Among 12 crystals that contain manganese, we search for one with a Young's modulus of 478 GPa, within 9 GPa, calculating each candidate in turn with MACE-MPA-0 in MACE.

Each candidate's volume per atom comes from earlier calculations and appears in the table below.

| candidate | structure | volume per atom (Å³) |
|---|---|---|
| CaMn2Ga2 | I4/mmm | 18.59 |
| Ba2MnCoO6 | P4/mmm | 13.12 |
| MnSnSbN | P3m1 | 21.12 |
| Mn2Ni3Ag3 | P-4m2 | 14.39 |
| Mn2Al | I4/mmm | 11.67 |
| MnGaNi2 | Heusler | 12.31 |
| MnNi9PtRu | P4mm | 11.83 |
| Li2Mn3CdO8 | R-3m | 11.84 |
| MnCo6Pt | P4/mmm | 11.80 |
| NbMnC2 | P6_3/mmc | 9.85 |
| MnFeB2 | I-4m2 | 7.74 |
| Mn5NiGeSn | Amm2 | 13.32 |

In earlier results for crystals that contain manganese, candidates whose volume per atom is larger mostly have a Young's modulus that is lower. This guides which one the search tries.

The search starts with MnGaNi2. Its Young's modulus is 122 GPa. The result falls short. The next candidate, MnFeB2, has a smaller volume per atom of 7.74 Å³ and yields 481 GPa. With that, the search finds its crystal and ends.